## Finding the thickness of a film with (0001) faces that gives MgSiO3 (R-3) a chosen minimum direct gap

Here the task is to find the thickness of a film with (0001) faces that brings the minimum direct gap of MgSiO3 (R-3) to 5.540 eV, with a tolerance of 0.004 eV. The runs are done with HSE06@PBE in GPAW. Before these calculations, the structures had been relaxed with another method, namely r2SCAN. Runs are possible at 4.6, 9.1, 13.7 and 18.3 Å, and at no other settings.

Starting at 9.1 Å, I find 5.513 eV. The value is too low. With only one run I cannot yet tell in which direction to move, so I make a second run at 4.6 Å, which gives 4.801 eV. Wrong direction, then. At 13.7 Å, on the other side, the result is 5.539 eV. The result lies within the tolerance of the target, so I am done after three runs.

Here I summarise all of the runs above, keeping the order in which I made them.

```
thickness (Å)	minimum direct gap (eV)
9.1	5.513
4.6	4.801
13.7	5.539
```